For ZrO2 (Pca2_1), the biaxial strain in the (001) plane is adjusted until the in-plane stress comes to 6.34 GPa, within 0.60 GPa. The in-plane stress is calculated with rigid-ion Morse in LAMMPS. Runs are available only at -1, -0.5, +0.5 and +1 %.

The search starts at −0.5 %. The result is −3.17 GPa. The last result was too low. The next setting was chosen on the side indicated by a known effect. That effect is that more stretching needs more tensile stress. With +0.5 %, the value is 3.05 GPa.

From a straight line through the last two runs, the target lies at about +1.03 %. At +1 %, the nearest setting, the result is 6.01 GPa. This value lies close enough to the target of 6.34 GPa. The search is complete.

Each run described above appears in the table below. The order is the order of computation.

| strain (%) | in-plane stress (GPa) |
|---|---|
| −0.5 | −3.17 |
| 0.5 | 3.05 |
| 1 | 6.01 |